# Search over biaxial strain in the (001) plane for a given phonon-limited electron mobility at 300 K normal to the strained plane in GaAs (zinc blende)

For GaAs (zinc blende), the biaxial strain in the (001) plane that gives a phonon-limited electron mobility at 300 K normal to the strained plane of 6711 cm²/(V s), within 400 cm²/(V s), is sought here with PBEsol in Quantum ESPRESSO. The mobility also draws on other calculations: HSE06 bands from VASP, and GGA electron–phonon couplings from Quantum ESPRESSO. The accessible settings are limited to -4.5, -3, -1.5 and 0 %, and no intermediate values can be run.

A first run at −1.5 % yields 8378 cm²/(V s).

Since the value is too high and a single run gives no direction, a second run follows at −3 %, giving 6959 cm²/(V s). This is within the tolerance of the target, and the search ends.